Using GPAW with r2SCAN, we search for the biaxial strain in the (001) plane at which the density of AlGa2P3 (I-4m2) equals 3.535 g/cm³ to within 0.006 g/cm³. For this question, results are available only for -2.4, -1.6, -0.8 and 0 %.

At 0 %, the first calculation yields 3.490 g/cm³. The result is too low. Physics helps with the next choice here: stretching a crystal usually lowers its density. Following this, we move to −1.6 %, which gives 3.552 g/cm³. A linear estimate from the last two runs points to about −1.16 %. The nearest setting we can use is −0.8 %, and it gives 3.521 g/cm³. The search ends without a matching setting. The settings −1.6 % and −0.8 % are neighbours, and the target of 3.535 g/cm³ lies between their results, but neither result falls within the tolerance. The closer of the two is −0.8 %, with 3.521 g/cm³. A straight line between the two results would reach the target at about −1.16 %.

To close, the runs are set out below in the sequence in which they were done.

| strain (%) | density (g/cm³) |
|---|---|
| 0 | 3.490 |
| −1.6 | 3.552 |
| −0.8 | 3.521 |